Which biaxial strain in the (0001) plane puts the density of Pb2TeS (R-3m) where I want it

Target for Pb2TeS (R-3m): a density of 7.76 g/cm³, within 0.02 g/cm³. I change the biaxial strain in the (0001) plane and calculate each setting with PBE in CP2K 2026.2. The settings open to me are -1.5, 0, +1.5 and +3 %, and nothing else.

At 0 % the result is 7.65 g/cm³. Result is too low. From physics, stretching a crystal usually lowers its density. Next I ran -1.5 %, and it gave 7.76 g/cm³. Good enough: the result is within tolerance, and I made two runs in total.